## Search for a target minimum direct gap among crystals of space group Cm

The aim was to find which of 12 crystals of space group Cm has a minimum direct gap of 0.871 eV, within 0.050 eV. Candidates were calculated one after another using LDA in GPAW. The calculations used structures that had previously been relaxed with PBE+D3(BJ).

The mean atomic mass of each candidate is already known and is listed below.

| candidate | mean atomic mass (u) |
|---|---|
| WMoS4 | 68.01 |
| Li3AuH4O4 | 23.82 |
| Sn3SeS5 | 66.16 |
| Ga6Se5S | 70.44 |
| MoSeS | 68.99 |
| Sn5SeS9 | 64.07 |
| In6Se5S | 92.99 |
| Bi5SbTe5Se4 | 141.37 |
| Al6Se5S | 49.07 |
| SiGe5AsP5 | 51.75 |
| Al2TeSe | 65.13 |
| WMo4S10 | 59.22 |

Earlier results for crystals of space group Cm show that those with a higher mean atomic mass mostly have a smaller minimum direct gap. This trend guides the choice of candidates.

The first calculation, for Bi5SbTe5Se4, gave 0.155 eV.

The value was too low. The next candidate, In6Se5S, has a lower mean atomic mass of 92.99 u, and it gave 0.196 eV.

The last result fell short of the target. We therefore moved to a lower mean atomic mass and calculated Sn3SeS5 (66.16 u), obtaining 0.901 eV.

It is therefore the crystal that was looked for. The search required three runs.